Using PBEsol in Quantum ESPRESSO 7.5, we compute the effective hole mass of 8 crystals that contain aluminium one by one until a candidate reaches 1.25 mₑ within 0.04 mₑ. For each candidate, the minimum direct gap is known from earlier calculations, as the following table shows.

| candidate | structure | minimum direct gap (eV) |
|---|---|---|
| AlInS3 | R-3c | 1.2 |
| ScAl2BiO6 | P-3m1 | 2.4 |
| ScAl2GaN4 | R-3m | 2.2 |
| YScAl2N4 | Pm | 2.7 |
| YAlO3 | Imma | 4.4 |
| Al4Ga2As5P | Cm | 1.0 |
| Al5In3P8 | P3m1 | 1.3 |
| YAl2InN4 | P-42m | 1.9 |

For crystals that contain aluminium, a larger minimum direct gap mostly goes with a larger effective hole mass in earlier results. We use this trend to choose the next candidate. For Al5In3P8, the first candidate, the calculation gives 0.35 mₑ. Since the result is too low, the next candidate has a larger minimum direct gap. YScAl2N4 (2.7 eV) gives 1.73 mₑ. A straight line through the last two results puts the target at a minimum direct gap of about 2.2 eV. Of the remaining candidates, ScAl2GaN4 comes closest (2.2 eV) and gives 0.70 mₑ. A linear estimate from the last two results places the target near a minimum direct gap of 2.5 eV. The nearest remaining candidate, ScAl2BiO6 with 2.4 eV, yields 1.25 mₑ. We reach the target with ScAl2BiO6, at 1.25 mₑ, after four runs in total.